At what strain along [111] under uniaxial stress does the minimum direct gap of BeS (zinc blende) come to 6.14 eV, to within 0.02 eV? I looked for it with r2SCAN, run in VASP. I can only run it at 0, +0.8, +1.6 and +2.4 %.

I started at 0 %. That gives 6.26 eV. Since the first run already used a setting at the end of the range, there was nowhere to go but back. Its value had been too high. I moved to +1.6 %. That run gives 5.97 eV.

From the last two runs, a linear estimate gives about +0.66 %. The closest available choice is +0.8 %. The result there is 6.13 eV. This one is within the tolerance. The search is finished.